**Target maximum zone-centre phonon frequency without LO shift for WMoTe2S2 (P-6m2): search over the pressure**

The aim is to find the pressure at which WMoTe2S2 (P-6m2) has a maximum zone-centre phonon frequency without LO shift of 416.89 cm⁻¹, to within 1.00 cm⁻¹. Calculations use LDA in SIESTA. Runs are possible only at 0, 2, 4 and 6 GPa.

The search begins at 0 GPa, which gives 404.46 cm⁻¹. The starting setting was at the edge of the range, and its value is too low. So the search can only move one way. Next is 4 GPa, with a result of 413.77 cm⁻¹. From a straight line through the last two points, the target lies at about 5.3 GPa. The run at 6 GPa gives 418.61 cm⁻¹. No available setting meets the target. The results for the neighbouring settings 4 GPa and 6 GPa bracket 416.89 cm⁻¹, but both lie outside the tolerance. 6 GPa comes closest, at 418.61 cm⁻¹. Between the two, a straight line gives about 5.3 GPa.